Using MACE with MACE-MPA-0+D3(BJ), runs at several settings were made to find the biaxial strain in the (010) plane at which the volume per atom of Bi2Sb2Te3S3 (Cm) is 28.155 Å³, within 0.070 Å³. Only the settings -2, -1, 0, +1 and +2 % were available for the runs.

Starting at 0 %, the calculation returns 28.828 Å³. It is known that stretching a crystal usually gives it more volume. As the current value was too high, this pointed towards -1 %, and that run returned 28.505 Å³. According to a straight line through the last two points, the target lies at about -2.1 %. The nearest setting that can be used is -2 %, which gives 28.191 Å³. That is within the tolerance, so this run concluded the search.